Calculations with PET-OMat-S in UPET tell us at which biaxial strain in the (0001) plane the density of Ru4Mo (P-6m2) equals 11.593 g/cm³ within 0.030 g/cm³. The available runs use -2, -1, 0, +1 and +2 %, and nothing lies in between.

At +2 %, the first calculation yields 11.432 g/cm³.

So far the value is too low. We know that stretching a crystal usually lowers its density. This points to +1 % as the next setting, and it yields 11.579 g/cm³. The result falls within the tolerance, which completes the search.